The goal: among 10 films with (11-20) faces, find an ionisation energy of 6.7 eV. Within 0.1 eV is fine. The ionisation energy comes from HSE06@PBE, run in GPAW 26.7.0, candidate by candidate. The structures weren't relaxed with the same method. That was done beforehand with PBEsol. Each candidate has a known band gap from earlier calculations. They are listed below.

```
candidate             crystal structure                    film  band gap (eV)
AlIn2Sb3(11-20)                    P3m1                   4.5 Å            1.7
ZnHgS2(11-20)                      P3m1                   5.9 Å            2.8
Ag2IBr(11-20)                       R3m                   8.9 Å            2.8
Zn5Si5Te2C5S3(11-20)                  –  8 Å, Te at the surface            1.5
GaAlP2(11-20)                      P3m1                   9.6 Å            2.4
InAlSb2(11-20)                     P3m1                  11.2 Å            1.3
Al2SbP(11-20)                      P3m1                   6.1 Å            1.1
ZnS(11-20)                       P6_3mc                   5.7 Å            3.9
LiInS2(11-20)                       R3m                   3.8 Å            4.0
GaIn2P3(11-20)                     P3m1                   8.1 Å            2.0
```

Here is a useful trend. Among films with (11-20) faces, when the band gap is larger, the ionisation energy is mostly higher too. Earlier results show this. We follow it. Let's begin with AlIn2Sb3(11-20). We get 5.2 eV. That's below the target. We go for a larger band gap: ZnS(11-20), with 3.9 eV. Result: 7.0 eV. That's above the target. We go for a smaller band gap: ZnHgS2(11-20), with 2.8 eV. Result: 6.7 eV. That matches 6.7 eV. This is the one. It took three runs.